Which biaxial strain in the (0001) plane gives the wanted volume per atom for CdS (wurtzite)

The volume per atom of CdS (wurtzite) should come to 25.869 Å³, within 0.040 Å³. I search over the biaxial strain in the (0001) plane, with PBE in VASP. I can only run the calculation at -0.8, 0, +0.8 and +1.6 %.

The first run, at +0.8 %, gives 26.344 Å³. Current result: too high. Because stretching a crystal usually gives it more volume, the next setting is 0 %. It gives 26.109 Å³. A linear estimate gives about -0.82 %. I take -0.8 %, the nearest setting, and get 25.871 Å³. That meets the target of 25.869 Å³, and I end the search.